The target is a shear modulus of 165.3 GPa for Be (hcp), with a tolerance of 0.7 GPa. Runs with PBEsol in Quantum ESPRESSO are made at different values of the pressure until it is met. The accessible settings are limited to 0, 1.5, 3, 4.5 and 6 GPa.

The first setting tried is 6 GPa. It gives 173.1 GPa. The opening run, at an outermost setting, returned a value above the target. All remaining candidates lie on one side of it. The search continues with 4.5 GPa, which gives 169.9 GPa.

A linear estimate from the last two results points to about 2.3 GPa. The closest setting that can be used is 3 GPa. It yields 166.6 GPa. The direction was correct, but the step was too short. The search continues at 1.5 GPa, which yields 163.3 GPa. A linear interpolation between the results for 1.5 GPa and 3 GPa reaches the target of 165.3 GPa at about 2.4 GPa. That point lies between two available settings. Neither of them meets the tolerance. The closest result is 166.6 GPa, for 3 GPa.